Among 8 crystals of two elements, we look for one with a density of 6.51 g/cm³, to within 0.20 g/cm³. Calculations use LDA+U in VASP 6.6.1, one candidate per run. The mean atomic masses of all candidates are available beforehand and listed here:

| candidate | structure | mean atomic mass (u) |
|---|---|---|
| CdO | rock salt | 64.20 |
| FeSe2 | Pnnm | 71.26 |
| TiO2 | P3_121 | 26.62 |
| WO3 | P6/mmm | 57.96 |
| HfO2 | P4_2/mnm | 70.16 |
| TiO2 | fluorite | 26.62 |
| GdIn3 | Cu3Au type | 125.43 |
| LuIn3 | Cu3Au type | 129.86 |

For crystals of two elements, earlier results show that the density is mostly higher where the mean atomic mass is higher. We let this guide the search. We start with LuIn3. Its density comes out as 9.68 g/cm³. The value is above the target. A lower mean atomic mass is therefore sought, and HfO2 (70.16 u) is calculated next, giving 9.63 g/cm³. The last value is too high. A lower mean atomic mass points to TiO2 (P3_121), at 26.62 u, which gives 2.19 g/cm³. From the last two results, a linear estimate places the target at a mean atomic mass of about 51.90 u. Among the candidates left, WO3 with 57.96 u is nearest. It gives 6.46 g/cm³. The result is close enough to 6.51 g/cm³, so we have found the crystal we were after.